Crystals of four elements: selection by formation energy

Among 13 crystals of four elements, one with a formation energy of −2.15 eV/atom (tolerance 0.10 eV/atom) is sought. Candidates are calculated one by one using PBEsol in VASP. The mean nearest-neighbour distance of each candidate is known from earlier calculations and is listed below.

| candidate | structure | mean nearest-neighbour distance (Å) |
|---|---|---|
| CaRu2AsP | I4mm | 2.4976 |
| Ba2TaRuO6 | Fm-3m | 2.1723 |
| YCuSeO | R3m | 2.2231 |
| Zn3CdSe2S2 | Cmm2 | 2.3902 |
| Ga4GeSb2Te | I-42m | 2.5303 |
| CaVAsO6 | Cm | 1.7692 |
| Rb2KVF6 | Fm-3m | 2.2313 |
| InSbTe2Se | Imm2 | 2.9631 |
| Ni5Pd2PtSi8 | Pm | 2.3148 |
| Li2NbAsO6 | R3 | 1.9046 |
| BaNaNb2O6 | P4/mmm | 2.1705 |
| Al3GaCu4O8 | C2/m | 1.8710 |
| MnFe3CoNi3 | Pmm2 | 2.3955 |

The choice of candidates follows a trend seen earlier for crystals of four elements. Where the mean nearest-neighbour distance is larger, the formation energy is mostly higher as well. First candidate: Zn3CdSe2S2. Calculated formation energy: −0.68 eV/atom. Too high. Moving to a smaller mean nearest-neighbour distance, Li2NbAsO6 (1.9046 Å) is calculated and yields −2.12 eV/atom. The value agrees with −2.15 eV/atom within tolerance, which identifies this crystal as the one being searched for.